I want to know at which strain along [111] under uniaxial stress the minimum optical phonon frequency of CoSi2 (fluorite) comes to 322.37 cm⁻¹, within 1.00 cm⁻¹. To find out, I run PBE calculations in SIESTA 5.4.2. For this question, I am limited to 0, +1, +2 and +3 %.

A run at +2 % comes first, and it yields 313.78 cm⁻¹. Since the result lies below the target and one run says nothing about the direction, I add a run at +1 %, which gives 322.37 cm⁻¹. That meets the tolerance, and the search is complete.